Which of 10 crystals of space group R3m that contain sulfur has a minimum direct gap of 0.45 eV, to within 0.06 eV? To answer this, the minimum direct gap is calculated for one candidate at a time, with PBEsol in FLEUR. Before these calculations, the structures were relaxed with PBE+D3(BJ).

The mean atomic mass is already known for every candidate and is listed in the table below.

| candidate | mean atomic mass (u) |
|---|---|
| GaInS2 | 62.2 |
| MoS2 | 53.4 |
| WS2 | 82.7 |
| Al2SeS | 41.2 |
| WSeS | 98.3 |
| InS | 73.4 |
| BiSbTe2S | 123.6 |
| BiSbS3 | 85.4 |
| SbAsTe2S | 96.8 |
| GaInSeS | 73.9 |

Among crystals of space group R3m that contain sulfur, a higher mean atomic mass has mostly gone together with a smaller minimum direct gap in earlier results, and this is used to choose among the candidates.

First, InS is calculated, giving 0.62 eV. As the result lies above the target, the next choice is GaInSeS, with a higher mean atomic mass of 73.9 u. It gives 0.44 eV. This is the crystal that was sought, so the search stops after two runs.